We want to find the strain along [0001] under uniaxial stress at which Ti4AlN3 (P6_3/mmc) has a uniaxial stress of −8.10 GPa, give or take 1.00 GPa. The runs use PBEsol in VASP. For this question the available settings are -3, -1.5, +1.5 and +3 %. Intermediate values cannot be run.

Our starting point is +1.5 %, which gives 5.09 GPa. The result so far is too high, and more stretching needs more tensile stress. On that basis the search continues with −1.5 %, which returns −5.05 GPa. Drawing a straight line through the last two results, we expect the target at about −2.4 %. The nearest setting we can use is −3 %, and it gives −10.68 GPa. Between the neighbouring settings −3 % and −1.5 % the result crosses the target of −8.10 GPa, but neither run is within the tolerance. We therefore report the closer one, −3 %, with −10.68 GPa. A straight line through the two results suggests the target lies at about −2.3 %.